We want the work function of VCrCl6 (single layer) to be 5.881 eV, within 0.004 eV. The question is which biaxial strain in its plane gives this. Calculations with PBEsol in Quantum ESPRESSO answer it. Only the following settings can be computed: 0, +0.75, +1.5 and +3 %.

The first setting is 0 %. The value there is 5.795 eV. Step 2. The value from the first run is too low. That run used an end setting, so all remaining settings lie on one side of it. We take +1.5 % next. The result is 5.843 eV.

A linear estimate from the last two runs gives about +2.69 %. The nearest available setting is +3 %. There we get 5.880 eV. The target of 5.881 eV is reached within the tolerance. The search ends after three runs.